For ZnO (wurtzite), the task is to find the pressure at which the Young's modulus comes to 101.03 GPa, give or take 0.90 GPa. The runs were done with PBEsol in Quantum ESPRESSO. Since the calculations can only be done at 0, 2, 4, 6 and 8 GPa, the question really comes down to which of these settings gets closest.

I started at 0 GPa, which gives 108.63 GPa. Starting at an extreme setting has a useful consequence here: the value was too high, so every remaining candidate lies on the same side. The next run used 2 GPa and returned 104.95 GPa.

If the value changed linearly, the target would be reached near 4.1 GPa. So the next run is at 4 GPa, the nearest setting available, giving 100.72 GPa. Since this is within the tolerance, the search is finished, with three runs in total.

So you can follow the steps, I have put all the runs in a table in the order they were made.

\begin{tabular}{lr}
\hline
pressure (GPa) & Young's modulus (GPa) \\
\hline
0 & 108.63 \\
2 & 104.95 \\
4 & 100.72 \\
\hline
\end{tabular}